# Finding the biaxial strain in the (001) plane that gives Sr2ZnS3 (Pnma) a chosen minimum direct gap

At which biaxial strain in the (001) plane does the minimum direct gap of Sr2ZnS3 (Pnma) reach 2.37 eV, within 0.01 eV? This section answers the question with PBE calculations in VASP 6.6.1. The runs can only be made at the following settings: -2.4, -1.2, 0, +1.2 and +2.4 %.

The first run, at 0 %, gives 2.43 eV. We are above the target, but one run cannot tell us the direction. A second run at +2.4 % gives 2.30 eV.

Following a straight line through the last two points, the target should lie near +1.1 %. So the next run is at +1.2 %, the closest setting, and gives 2.37 eV. With this result close enough to 2.37 eV, the search ends after three runs.